# Searching among crystals that contain selenium for a given minimum direct gap

The task is to find, among 9 crystals that contain selenium, a crystal with a minimum direct gap of 2.7 eV, to within 0.1 eV. Each candidate is calculated separately with HSE06+D3(BJ) in VASP. Before these calculations, each structure had been relaxed with r2SCAN+D3(BJ).

We start from what is known. The following table lists the mean atomic mass of each candidate.

```
candidate          mean atomic mass (u)
GaSe (P-6m2)                         74
P8TeSe11 (P1)                        62
P8Se11O (P1)                         57
BeSe (wurtzite)                      44
Ga2TeSe (P-3m1)                      87
HfSn2Se2S4 (C2/m)                    78
ZrSn3Se8 (P-3m1)                     90
Se2C (Pbcn)                          57
As2Se3 (Pnma)                        77
```

Earlier results for crystals that contain selenium show that those with a higher mean atomic mass mostly have a smaller minimum direct gap. We use this to guide the choice.

The first candidate is HfSn2Se2S4, which gives 1.4 eV. The result falls short of the target. So we look for a lower mean atomic mass and take P8TeSe11, with 62 u. Its result is 2.4 eV. That is too low, so next we pick a crystal with a lower mean atomic mass: P8Se11O, at 57 u. It gives 2.7 eV. The result lies within the tolerance, so we have found the crystal we wanted after three runs.